### Tuning the lattice parameter c of BaMnSb2 (I4/mmm) by pressure

For BaMnSb2 (I4/mmm), the lattice parameter c should reach 23.61 Å, give or take 0.07 Å. The setting varied is the pressure, and each run uses PET-OMat-S in UPET 0.3.1. Runs are available only at the following settings: 0, 2, 4 and 8 GPa.

The first run, at 0 GPa, gives 23.93 Å.

Going to 2 GPa is the natural next step, because the value is too high and pressure usually shortens the lattice parameters. The run at 2 GPa gives 23.62 Å.

This is close enough to 23.61 Å, so no further runs are needed.